**Which of the crystals of space group Cm has the minimum direct gap we need**

The question was which of 10 crystals of space group Cm has a minimum direct gap of 1.254 eV, to within 0.070 eV. I calculated the minimum direct gap for one candidate at a time with PBEsol in VASP 6.6.1. For each candidate, the volume per atom is known from earlier work, and I've listed it below.

```
candidate,volume per atom (Å³)
Mg3Zn2Se2S3,22.5
AlGa4BN6,10.2
Ga3InN4,12.3
AlInBN3,10.1
Ta2BiPTe4O4,22.6
Al3SbAsP,24.0
Al2GaIn2As5,24.8
ZnCd3S4,23.3
Mg2Zn3O5,11.9
ZrGePb2N4,16.2
```

For crystals of space group Cm, previous results suggest that where the volume per atom is larger, the minimum direct gap is mostly smaller. I let that guide the search. Al3SbAsP was calculated first and gave a minimum direct gap of 0.773 eV. Being below the target, this pointed towards a smaller volume per atom, so I took Mg3Zn2Se2S3 next, with a volume per atom of 22.5 Å³, and got 2.241 eV. Going by a straight line through the last two results, the target should lie at a volume per atom near 23.5 Å³. I chose ZnCd3S4 (23.3 Å³), the closest of those not yet tried, and got 1.214 eV. This crystal fits the target, so no further candidates needed checking.